**MgZnF4 (Cmmm): adjusting biaxial strain in the (001) plane to reach a chosen minimum direct gap**

At which biaxial strain in the (001) plane does MgZnF4 (Cmmm) have a minimum direct gap of 7.504 eV, within 0.010 eV? We answer this question with HSE06@PBE calculations in GPAW 26.7.0. The crystal structures come from an earlier relaxation with PBE. Only the settings -2, -1, 0, +1 and +2 % are open to us for calculations.

We start at 0 % and obtain 7.382 eV. The result falls short of the target. To find the direction, we need a second run, and at +2 % it gives 7.232 eV. From a linear estimate based on the last two runs, we expect the target near -1.6 %. We run at -2 %, the closest available setting, and obtain 7.503 eV. Since the value is within the tolerance, the search ends.